**The share of As replaced by Sb at which AlGa3In2As6 (Cm) reaches the wanted density**

Our aim was to tune the share of As replaced by Sb until the density of AlGa3In2As6 (Cm) came within 0.020 g/cm³ of 5.243 g/cm³. All runs were done in MACE with MACE-MPA-0+D3(BJ). Our choice was restricted to the settings we could actually run, which were 0, 33.3, 50, 83.3 and 100 %.

The first run, at 100 %, gives 5.421 g/cm³.

The value from the first run, at the extreme setting, was too high. With only one direction left to go, we moved on to 50 %. This run gave 5.325 g/cm³.

A linear estimate based on the last two runs gives about 7 %. We ran 0 %, as close to that as possible, and obtained 5.119 g/cm³.

The linear estimate from the last two runs is about 30 %. We used 33.3 %, the nearest available setting, which gives 5.253 g/cm³.

We stopped here, since this result is within the tolerance. In total the search took four runs.